**Which of the crystals of space group P6_3/mmc has the wanted maximum atomic spin moment**

This section searches 12 crystals of space group P6_3/mmc for a maximum atomic spin moment of 2.924 μB, with a tolerance of 0.080 μB. The calculations use PBE in GPAW 26.7.0 and proceed candidate by candidate.

The table below lists the density of states near the Fermi level of each candidate, as known from earlier calculations.

| candidate | DOS within 0.2 eV of the Fermi level (states/eV per atom) |
|---|---|
| Co3Ir | 1.2 |
| FeGe | 1.0 |
| NaFeSn | 1.2 |
| FeNiGe | 1.0 |
| InCoNi | 1.3 |
| Mn3Sn | 0.9 |
| TiHI | 1.0 |
| Ru2Si | 1.3 |
| MnAlNi | 0.7 |
| MnInPt | 0.6 |
| VHI | 1.2 |
| MnNiGe | 0.7 |

Among crystals of space group P6_3/mmc, a higher density of states near the Fermi level has in earlier results mostly gone together with a smaller maximum atomic spin moment. The search draws on this tendency. The first candidate is FeGe. Its maximum atomic spin moment comes out as 2.026 μB. The result falls short of the target. We therefore turn to MnAlNi, whose density of states near the Fermi level of 0.7 states/eV per atom is lower. Its value is 2.893 μB. This value is close enough to the target of 2.924 μB. The search among the crystals ends here.